The task is to find, among 9 crystals that contain selenium, a crystal with a band gap of 2.2 eV, within 0.1 eV. We calculate the band gap for one candidate after another, with PBE0+D3(BJ) in the unnamed plane-wave code. Before these calculations, the structures were relaxed with a different method, PBE. For every candidate the mean atomic mass is known in advance, as listed below.

| candidate | structure | mean atomic mass (u) |
|---|---|---|
| AlGaCu2Se4 | I-4 | 67.46 |
| Mg5SeS4 | R3m | 32.87 |
| Zn5SeS4 | R3m | 53.41 |
| GaCuSe2 | I-42d | 72.80 |
| LiInSe2 | I-42d | 69.93 |
| InCuSe2 | I-42d | 84.08 |
| KInSe2 | I-42d | 77.97 |
| AlCuSe2 | I-42d | 62.12 |
| Cd5SeS4 | R3m | 76.93 |

Earlier results for crystals that contain selenium show that those with a higher mean atomic mass mostly have a smaller band gap. We use this to guide the choice of candidates.

Our starting candidate is Zn5SeS4. Its band gap turns out to be 3.3 eV. The result is above the target. We therefore choose a candidate with a higher mean atomic mass, namely GaCuSe2 at 72.80 u, and obtain 1.7 eV. The last two results give a linear estimate. The target should lie at a mean atomic mass of about 66.74 u. Among those left, AlGaCu2Se4 is closest at 67.46 u. It yields 2.2 eV. This crystal is the one we were looking for, so the search ends here.